This search goes through 13 crystals of three elements, calculating the formation energy of each in turn with r2SCAN in VASP, until one reaches −1.4090 eV/atom within 0.0800 eV/atom. Earlier calculations give the mean nearest-neighbour distance of each candidate:

```
candidate,mean nearest-neighbour distance (Å)
BaAlSi (P-6m2),2.86
ZrTiSe4 (C2/m),2.52
Cd5SeS4 (Cm),2.56
Ga2HgTe4 (I-42m),2.68
Cs2PtCl6 (Fm-3m),2.63
MgCdO2 (I-42d),2.03
CaCO3 (P321),1.51
GaIn3P4 (Pm-3m),2.71
BiSbO4 (Cmmm),2.05
WSnSe4 (Imma),2.57
Au5PdSn2 (Pmm2),2.88
B7As2N5 (I-4m2),1.68
RbKS3 (Cmc2_1),2.54
```

For crystals of three elements, a larger mean nearest-neighbour distance has mostly gone with a higher formation energy in earlier results. The choice is guided by that.

1. With CaCO3 as the starting point, the result is −2.4512 eV/atom.
2. With the value too low, BiSbO4 is tried next for its larger mean nearest-neighbour distance of 2.05 Å. Result: −1.4142 eV/atom.

This crystal is the one sought, matching −1.4090 eV/atom. The search ends after two runs.